Screening of crystals that contain gallium for a target elastic constant C44

Calculations with PET-OMat-S in UPET 0.3.1 are performed on one candidate at a time to find which of 9 crystals that contain gallium has an elastic constant C44 of 52.57 GPa, within 4.00 GPa.

Earlier calculations provide the volume per atom for each candidate, as summarized below.

| candidate | volume per atom (Å³) |
|---|---|
| GaBN2 (P3m1) | 8.8 |
| Cr3GaN (Pm-3m) | 11.2 |
| Ga3As2N (I-4m2) | 19.1 |
| GaIn5Sb6 (P3m1) | 35.5 |
| La2AlGaO6 (P4/mmm) | 11.5 |
| Ga5PtW2 (P4/mmm) | 15.8 |
| Al2Ga3BN6 (P3m1) | 10.3 |
| TiGaAu (half-Heusler) | 18.8 |
| GaAgHg2S4 (I-42m) | 24.5 |

Earlier results for crystals that contain gallium show that those with a larger volume per atom mostly have a lower elastic constant C44. This trend was used to guide the choice of candidates. The first candidate is GaIn5Sb6, for which an elastic constant C44 of 16.52 GPa is obtained. This result is too low, so a crystal with a smaller volume per atom is taken next: Ga3As2N, with a volume per atom of 19.1 Å³. It gives 57.47 GPa. This result is too high, so a crystal with a larger volume per atom is taken next: GaAgHg2S4, with a volume per atom of 24.5 Å³. It gives 25.04 GPa. No further crystal was identified. From the results obtained so far and the rule used to guide the search, the desired crystal is expected to have a volume per atom between 19.1 Å³ and 24.5 Å³, yet none of the remaining candidates falls in this interval. The closest value was found for Ga3As2N, at 57.47 GPa.